Finding the biaxial strain in the (0001) plane that gives Zn2AlGa3O8 (R-3m) a target mean nearest-neighbour distance

I look for the biaxial strain in the (0001) plane that gives Zn2AlGa3O8 (R-3m) a mean nearest-neighbour distance of 1.9559 Å, within 0.0007 Å. Method: PET-OMat-S+D3(BJ), run in UPET. I can only run the calculation at -0.75, 0, +0.75 and +1.5 %.

Starting point 0 %. Result: 1.9613 Å. Current result: too high. Because stretching a crystal usually moves its atoms apart, the next setting is -0.75 %. It gives 1.9562 Å. That meets the target: -0.75 %, with 1.9562 Å.